### Finding the biaxial strain in its plane that gives SiSnSe2S2 (single layer) a chosen mean nearest-neighbour distance

At which biaxial strain in its plane does the mean nearest-neighbour distance of SiSnSe2S2 (single layer) come to 2.4672 Å, within 0.0030 Å? The following runs with r2SCAN in VASP settle this. The workflow can run calculations only at 0, +1.5, +3 and +6 %.

A first run at 0 % yields 2.4386 Å.

So far the result is too low, and stretching a crystal usually moves its atoms apart. The search therefore moves to +3 %, on the side that corrects this, and obtains 2.4669 Å. This meets the target within the tolerance, and the search is complete after two runs.